At which share of N replaced by P does the formation energy of Hf5CN4 (I4/m) come to −1.174 eV/atom, within 0.010 eV/atom? The search answers this with PBE calculations in VASP 6.6.1. Calculations are available only at 0, 25, 50, 75 and 100 %.

At 0 %, the first run gives −1.647 eV/atom. A value that is too low came from the first run. That run used a setting at the end of the range. The remaining candidates all lie on one side. 50 % comes next. The result is −1.204 eV/atom.

Further in the same direction lies 100 %. The run there gives −1.151 eV/atom. The last two runs define a straight line. It meets the target at about 78 %. The next run is at 75 %, the nearest available setting, and gives −1.153 eV/atom. Between 50 % and 75 % there is no further setting. Their results enclose the target of −1.174 eV/atom. Neither lies within the tolerance. 75 % is closest, with −1.153 eV/atom. The target would be reached at about 65 % on a straight line.